Finding a crystal of chosen substitution energy among point defects in crystals that contain niobium

The aim is to find, among 9 point defects in crystals that contain niobium, one with a substitution energy of 5.264 eV, to within 0.200 eV. The substitution energy is calculated with PBEsol in the unnamed plane-wave code, one candidate at a time. Below is the change in volume per atom of each candidate, taken from earlier calculations.

| candidate | crystal structure | defect | change in volume (%) |
|---|---|---|---|
| TiTaNb2C4 | P2/m | Sc-doped, cell of 32 atoms | 0.4 |
| TaNbAl2N4O2 | P1 | Si-doped, cell of 30 atoms | 3.6 |
| NbN | NiAs type | Co-doped, cell of 48 atoms | -0.6 |
| TaNb3C4 | Pmm2 | Mo-doped, cell of 32 atoms | -0.5 |
| NbAl3 | I4/mmm | Sn-doped, cell of 36 atoms | 1.3 |
| NbWCN | Pmm2 | Zr-doped, −4.5% biaxial strain in the (010) plane, cell of 32 atoms | 1.1 |
| NbSi3C4 | P3m1 | P-doped, cell of 32 atoms | 2.3 |
| KNbO3 | P4mm | Se-doped, cell of 40 atoms | 4.2 |
| ZrTaNb2N4 | P3m1 | Ti-doped, cell of 32 atoms | -0.6 |

For point defects in crystals that contain niobium, earlier data link a larger change in volume per atom to a higher substitution energy in most cases, and this steers the selection.

Candidate one is Co-doped NbN: 3.505 eV. Below target. Next is Sc-doped TiTaNb2C4, whose change in volume per atom is larger, at 0.4 %. It returns -0.228 eV. The result for Sc-doped TiTaNb2C4 moved away from the target, against the rule of thumb, so the change in volume per atom is not all that counts. The search continues. As the value is below the target, Se-doped KNbO3 is chosen next for its larger change in volume per atom of 4.2 %. It yields 5.304 eV. This crystal is the one sought, and the search ends.